Which biaxial strain in the (001) plane gives CaS (rock salt) a Poisson's ratio of 0.209? We accept results within 0.001. The calculations use Quantum ESPRESSO 7.5 with PBEsol. The available settings are 0, +0.8, +1.6 and +2.4 %. Runs at any other setting are not possible.

At 0 %, the first run gives 0.222. The first run used the setting at one end of the range, and its result was too high. Only settings on one side remain. The next run uses +1.6 % and gives 0.210. That is within the tolerance, so the search stops here.